At what biaxial strain in its plane does BiSbTeSe2 (single layer) reach a band gap of 1.445 eV, within 0.010 eV? Calculations with GLLB-SC in GPAW 26.7.0 can answer that, as follows. All structures used here come from an earlier relaxation with PBE. Only the following settings can be run: 0, +1, +2 and +3 %.

A first run at 0 % comes out at 1.642 eV. The first run used a setting at one end of the range, and its value came out too high. That leaves only the settings on one side, so the next run uses +2 %. It gives 1.502 eV. A straight line through the last two runs reaches the target at about +2.8 %. The nearest available setting is +3 %, which gives 1.450 eV. That counts as a match for the target, and the search is finished after three runs.